**Finding the pressure at which W2N3 (P6_3/mmc) reaches a target change in volume per atom**

Target: a change in volume per atom of -2.780 % ± 0.200 % for W2N3 (P6_3/mmc). Runs with r2SCAN+D3(BJ) in VASP 6.6.1 vary the pressure until the target is met. Runs are possible only at 1.5, 3, 4.5 and 6 GPa.

The first run, at 1.5 GPa, gives -1.500 %. The first run uses the setting at one end of the range and gives a value that is too high. Only settings on one side remain, so 4.5 GPa comes next. It gives -3.760 %. By a straight line through the two latest runs, the target falls at about 3.2 GPa. The closest setting, 3 GPa, yields -2.727 %. The result is close enough to the target of -2.780 %. The search stops here.